Searching films that contain gallium for a target electron affinity

The aim is to find, among 10 films that contain gallium, a crystal whose electron affinity comes to 3.87 eV within 0.04 eV. The electron affinity of one candidate at a time is calculated with PBE in GPAW. The crystal structures used here had already been relaxed with LDA before these calculations were run. Earlier calculations give the band gap of each candidate, and these values are listed in the following table.

```
candidate	crystal structure	film	band gap (eV)
Ga3AsP2(11-20)	P3m1	7.7 Å	1.1
Ga4SbAsP2(11-20)	–	8 Å, As at the surface	1.0
GaIn2AsP2(010)	Imm2	6.1 Å	0.4
GaPO4(110)	C222_1	4.8 Å	4.6
Al2Ga3P5(010)	Cm	7.7 Å	1.3
Ga3As2N(10-10)	–	10 Å, N at the surface	0.2
GaTlSe2(100)	I4/mcm	15.6 Å	0.5
AlGaO3(100)	C2/m	17.3 Å	3.4
GaSb(11-20)	–	8 Å, Sb at the surface	1.0
Ga2BiAs(11-20)	R3m	10.5 Å	0.3
```

The choice of candidates followed a trend seen in earlier results for films that contain gallium, where a larger band gap mostly comes with a smaller electron affinity.

The search begins with Ga3As2N(10-10), and the calculation gives 4.49 eV.

That result is too high, so the next candidate is a crystal with a larger band gap: Al2Ga3P5(010), whose band gap is 1.3 eV. It gives 4.26 eV.

A straight line through the last two results puts the target at a band gap of about 3.2 eV. Of the candidates left, AlGaO3(100) comes closest, with 3.4 eV, and gives 3.30 eV.

The search ended after three runs without a match. Taken together, the results so far and the rule that guided the search point to a crystal with a band gap between 1.3 eV and 3.4 eV, but none of the untried candidates falls in that range. The closest result was that of Al2Ga3P5(010), at 4.26 eV.